### Finding the right biaxial strain in the (001) plane for a chosen strain normal to the plane in SnPb2SeS2 (Imm2)

Calculations with PBEsol, run in VASP 6.6.1, are used here to find the biaxial strain in the (001) plane that brings the strain normal to the plane of SnPb2SeS2 (Imm2) to −2.1 % within 0.2 %. Here the choice is restricted: a run can be set up at -3, -1.5, +1.5 and +3 %, but nowhere else.

To begin with, a calculation at −1.5 % yields 1.2 %. It is well established that a crystal that is stretched in a plane usually gets thinner across it. Given that the current value is too high, +3 % is the natural next choice, and it yields −2.2 %. This lands close enough to the target of −2.1 %, and the search stops there. For exactly −2.1 %, interpolation between the runs gives a setting of about +2.87 %.